**Tuning the volume per atom of PbSb2Te4 (R-3m) by biaxial strain in the (0001) plane**

For PbSb2Te4 (R-3m), at which biaxial strain in the (0001) plane does the volume per atom come to 33.69 Å³ within 0.06 Å³? This is settled by rev-vdW-DF2 calculations in Quantum ESPRESSO. Worth bearing in mind that runs are limited to 0, +1.5, +3 and +4.5 %.

A first calculation at 0 % comes out at 33.24 Å³.

Because stretching a crystal usually gives it more volume, and the current value is too low, +3 % is the setting to try next. It gives 34.09 Å³.

Drawing a straight line through the last two points puts the target near +1.6 %. We run the nearest available setting, +1.5 %, and get 33.67 Å³.

This meets the target of 33.69 Å³ to within the tolerance, and the search ends.

Summary of the runs, in chronological order:

| strain (%) | volume per atom (Å³) |
|---|---|
| 0 | 33.24 |
| 3 | 34.09 |
| 1.5 | 33.67 |